Calculations with PBEsol in GPAW were made one candidate at a time to find which of 10 crystals of space group P2_1 had a degree of spin polarisation near the Fermi level of 13.36 %, with a tolerance of 2.00 %. Already known for all candidates was the mean atomic mass, as shown in the following table.

| candidate | mean atomic mass (u) |
|---|---|
| Mn2SiGe | 53 |
| Cr2AlAs | 51 |
| Al2CoPt | 77 |
| CrFeSiGe | 52 |
| MnFeGe2 | 64 |
| VMnSi2 | 41 |
| CrMoSi2 | 51 |
| MnGaFeAs | 64 |
| MnReGe2 | 97 |
| InFe2Sb | 87 |

In choosing among the candidates, use was made of earlier results for crystals of space group P2_1: those with a higher mean atomic mass had mostly shown a higher degree of spin polarisation near the Fermi level. The first crystal calculated was InFe2Sb. Its degree of spin polarisation near the Fermi level came out at 55.09 %. Too high a value led to Mn2SiGe, whose mean atomic mass of 53 u was lower. The calculation gave 42.51 %. The result exceeded the target, and a candidate with a lower mean atomic mass was chosen, VMnSi2 at 41 u. This gave 2.54 %. Since the result was too low, the search moved to CrMoSi2, a crystal with a higher mean atomic mass of 51 u. Its value was 5.05 %. The value lay below the target. The next candidate therefore had a higher mean atomic mass: CrFeSiGe, with 52 u, which gave 13.80 %. With this, the crystal in question had been found, and the search concluded.